Out of 11 crystals of space group I-4, we look for one with a minimum optical phonon frequency of 49 cm⁻¹, within 7 cm⁻¹, and compute the minimum optical phonon frequency one candidate at a time with PBE in the unnamed plane-wave code. The table below collects the mean nearest-neighbour distance of each candidate, as earlier calculations give it.

```
candidate  mean nearest-neighbour distance (Å)
BPO4                                    1.4855
Mg2SiSnN4                               1.8978
Ga2HgS4                                 2.3521
Ga2HgTe4                                2.7027
Ga2HgSe4                                2.4924
LiZnPS4                                 2.1645
Ga2CdSe4                                2.4880
Cu2ZnSnS4                               2.3432
ZnCu2PbS4                               2.3566
Li2CdSiS4                               2.2801
HfSi5N8                                 1.7675
```

If we look at earlier results for crystals of space group I-4, a larger mean nearest-neighbour distance mostly comes with a lower minimum optical phonon frequency. We choose the next candidate with that in mind.

We try Cu2ZnSnS4 first and find 75 cm⁻¹. That is too high, so we pick a crystal with a larger mean nearest-neighbour distance: Ga2CdSe4, at 2.4880 Å, which gives 63 cm⁻¹. We take a linear estimate through the last two results: a mean nearest-neighbour distance of about 2.6569 Å. The best match left is Ga2HgTe4, at 2.7027 Å, which gives 41 cm⁻¹. If we draw a straight line through the last two points, the target sits near a mean nearest-neighbour distance of 2.6246 Å. The closest remaining candidate is Ga2HgSe4, at 2.4924 Å, and it gives 47 cm⁻¹. This crystal meets 49 cm⁻¹, and we need to look no further.